Search over biaxial strain in the (001) plane for a target volume per atom in Al2GaP3 (Cc)

We looked for the biaxial strain in the (001) plane at which Al2GaP3 (Cc) has a volume per atom of 21.24 Å³, to within 0.07 Å³, using r2SCAN+D3(BJ) in GPAW. The possible settings were -1.5, 0, +1.5 and +3 %, and runs were restricted to these.

A first run was made at 0 % and gave 20.32 Å³. Because stretching a crystal usually gives it more volume and the last result was too low, the next setting followed directly: +3 %. Its run gave 21.25 Å³.

The value was within the tolerance, so we stopped after two runs. Interpolated between the runs, exactly 21.24 Å³ would be reached at about +2.97 %.